Among 11 crystals that contain zinc, I looked for one with a band gap of 1.817 eV, within 0.100 eV, calculating the band gap with HSE06@PBE in GPAW 26.7.0 for one candidate at a time. Before these calculations, the structures were relaxed with PBEsol.

Each candidate's mean atomic mass, known in advance, is given below:

\begin{tabular}{lr}
\hline
candidate & mean atomic mass (u) \\
\hline
Mg3ZnSe4 (P-6m2) & 56.77 \\
Mg2Zn4CdSnO8 (P1) & 41.83 \\
MgZnSe2 (Cm) & 61.91 \\
MgZnO2 (Cmmm) & 30.42 \\
ZnCdHgTe3 (Imm2) & 126.86 \\
ZnAlGaO4 (Imma) & 32.30 \\
Zn6Te3Se2S (Pm) & 80.42 \\
Zn6Te4SeS (C2) & 84.48 \\
MgZn2Ga2O6 (R3m) & 35.50 \\
MgZnCd4Te4Se2 (P3m1) & 100.64 \\
ZnP2 (P4\_12\_12) & 42.44 \\
\hline
\end{tabular}

In earlier results for crystals that contain zinc, the mean atomic masses and band gaps mostly move in opposite directions, a higher mean atomic mass going with a smaller band gap. I used this when choosing among the candidates.

Starting with MgZnO2, I obtained a band gap of 3.765 eV.

That is too high, so I took a crystal with a higher mean atomic mass next: Zn6Te3Se2S, with a mean atomic mass of 80.42 u. It gave 1.857 eV.

This is the crystal I was looking for, so the search ends here.